Determination of the biaxial strain in the (11-20) plane at which CaMg2BiP (P3m1) attains a target minimum direct gap

The aim was to find the biaxial strain in the (11-20) plane for which the minimum direct gap of CaMg2BiP (P3m1) equals 1.41 eV to within 0.03 eV. To this end, PBE0@PBE calculations were run with GPAW. Structural relaxation had been performed with PBEsol before the calculations reported here. Only the settings 0, +1.2, +2.4 and +3.6 % can be used for the runs.

A first calculation was made at 0 %, yielding 1.90 eV. A value above the target was obtained in the first run, which used a setting at one end of the range. The search is therefore continued on the one remaining side, with +1.2 %. The result is 1.75 eV. The last two results, joined by a straight line, place the target at about +3.9 %. At +3.6 %, the nearest setting available, 1.40 eV was obtained. The tolerance is met, and the search is concluded with three runs in total.

A record of the runs, in the order in which they were made, is given below.

```
strain (%)  minimum direct gap (eV)
0                              1.90
1.2                            1.75
3.6                            1.40
```